Calculations with MACE-MPA-0 in MACE are used to determine the biaxial strain in the (0001) plane at which TiAl (WC type) has a volume per atom of 16.23 Å³, within 0.03 Å³. Because the runs were restricted to -3, -2, -1 and 0 %, intermediate settings are not considered here.

At 0 %, the initial calculation yields 16.47 Å³.

It is known that stretching a crystal usually gives it more volume. With the current value too high, the search therefore continues at -1 %, where the result is 16.25 Å³. The result is close enough to the target value of 16.23 Å³, so the search ends after two runs.